The aim is to find which of 14 crystals of space group P4/mmm has a volume per atom of 18.9 Å³, within 1.0 Å³. The volume per atom is calculated for one candidate at a time with PBE in VASP 6.6.1.

The mean atomic mass of each candidate is already known and is listed below.

```
candidate  mean atomic mass (u)
Si3As                        40
Tm2I3                       144
AgRh4                       104
BeSe4                        65
Al3BSb2                      56
TmNbTe3                     129
YBe2Al2Au                    60
WTe3Cl2                     106
La2Hf2O                     130
PdIrSi4                      68
Cs2CdSi                     102
YTaTe2I                     130
Al3Co2Ru                     50
La2S                        103
```

Earlier results for crystals of space group P4/mmm show that a higher mean atomic mass mostly goes with a larger volume per atom. This tendency guided the choice of candidates.

1. Si3As is calculated first and gives 15.9 Å³.
2. The value falls short of the target. The next candidate therefore has a higher mean atomic mass: Al3Co2Ru, at 50 u, which gives 12.3 Å³.
3. The calculation for Al3Co2Ru moved the result away from the target, in contradiction to the rule of thumb. The mean atomic mass alone does not decide the outcome, and further candidates are calculated. To raise the result, a candidate with a higher mean atomic mass is selected: BeSe4 (65 u), giving 23.2 Å³.
4. A straight line through the last two results puts the target at a mean atomic mass of about 59 u. Of the remaining candidates, YBe2Al2Au comes nearest, with 60 u, and gives 18.1 Å³.

As the result lies within the tolerance, the search ended with this crystal.